Matching a wanted maximum atomic spin moment among crystals that contain lutetium

The task: find, among 8 crystals that contain lutetium, a crystal whose maximum atomic spin moment comes within 0.100 μB of 2.730 μB. CP2K 2026.2 computes one candidate after the other with PBE. Each candidate's density of states near the Fermi level comes from earlier calculations and appears in the table below.

```
candidate,structure,DOS within 0.2 eV of the Fermi level (states/eV per atom)
NaLuVO4,I4mm,0.52
LuCo3P2,P6/mmm,0.60
LuFeBiO,P4/nmm,0.27
LuNiAg2O4,C2/m,0.20
LaLu2TiO6,P3m1,0.19
LuNi5,P6/mmm,0.96
LuMnAg2O4,C2/m,0.14
LuScMn2O6,P-3m1,0.09
```

In earlier results for crystals that contain lutetium, candidates whose density of states near the Fermi level is higher mostly have a maximum atomic spin moment that is smaller. This guides which one the search tries.

The search starts with LuNi5. Its maximum atomic spin moment is 0.391 μB.

Too low. We turn to NaLuVO4, whose density of states near the Fermi level is lower at 0.52 states/eV per atom, and obtain 0.859 μB.

That is too low, so we pick a crystal with a lower density of states near the Fermi level: LuMnAg2O4, with 0.14 states/eV per atom. It gives 3.901 μB.

On a straight line, the target sits at a density of states near the Fermi level around 0.29 states/eV per atom. We pick LuFeBiO, whose density of states near the Fermi level of 0.27 states/eV per atom comes closest, and obtain 2.784 μB.

The result meets the target of 2.730 μB, so this crystal is the answer.